### Searching crystals of space group P4/mmm for a target density

We calculate the density of 10 crystals of space group P4/mmm one after another, with PET-OMat-S in UPET, until one lands within 0.3 g/cm³ of 10.6 g/cm³.

The table gives the known mean atomic mass of each candidate.

| candidate | mean atomic mass (u) |
|---|---|
| YGaN2 | 46.66 |
| Ca6AsPN2 | 37.44 |
| Al4Ni3Rh | 48.36 |
| FeCo7 | 58.55 |
| Sr3HfTi2O9 | 45.41 |
| Co2AuSn | 108.39 |
| Ba2AlPSe6 | 80.64 |
| SrLi2PbH6 | 31.47 |
| AlCu2W | 84.48 |
| CsMg4P3 | 40.38 |

The choice follows a trend seen in earlier results for crystals of space group P4/mmm. Those with a higher mean atomic mass mostly have a higher density.

The candidate CsMg4P3 goes first and gives 2.6 g/cm³.

That is too low, so the next candidate has a higher mean atomic mass: Co2AuSn, at 108.39 u. It gives 12.3 g/cm³.

The result exceeds the target. We move to a lower mean atomic mass and pick Ba2AlPSe6 (80.64 u), which gives 5.1 g/cm³.

The value is too low. Next comes AlCu2W, with a higher mean atomic mass of 84.48 u, and it gives 10.5 g/cm³.

The value falls within the tolerance, which makes this the crystal the search looks for.